Crystals that contain aluminium with a prescribed minimum direct gap

Calculations with G0W0@PBEsol in VASP, done one candidate at a time, are used to find which of 12 crystals that contain aluminium has a minimum direct gap of 4.61 eV within 0.10 eV. The crystal structures had been relaxed with LDA before these calculations. Each candidate's mean atomic mass, known beforehand, is given in the following table.

| candidate | structure | mean atomic mass (u) |
|---|---|---|
| Ga3AlN4 | P3m1 | 36.5 |
| GaAlSb2 | P-4m2 | 85.1 |
| TaAlPb2O6 | P4/mmm | 71.8 |
| AlGa2InS6 | R3 | 47.4 |
| AlCuO2 | P6_3/mmc | 30.6 |
| Al5GaN6 | P31m | 24.1 |
| AlCuC2O6 | R-3 | 21.1 |
| AlBN2 | P-4m2 | 16.5 |
| InAlN2 | R-3m | 42.5 |
| AlBAs2 | R3m | 46.9 |
| AlGaIn2O6 | P-6m2 | 42.2 |
| GaAlAs2 | P-4m2 | 61.6 |

In earlier results for crystals that contain aluminium, crystals whose mean atomic mass is higher mostly had a smaller minimum direct gap. The search follows this rule within the family.

For AlGa2InS6, the first candidate, the calculation gives 2.18 eV. With the result too low, AlBN2 is chosen for its lower mean atomic mass of 16.5 u. It returns 4.56 eV. The search ends here, since this crystal meets the target of 4.61 eV.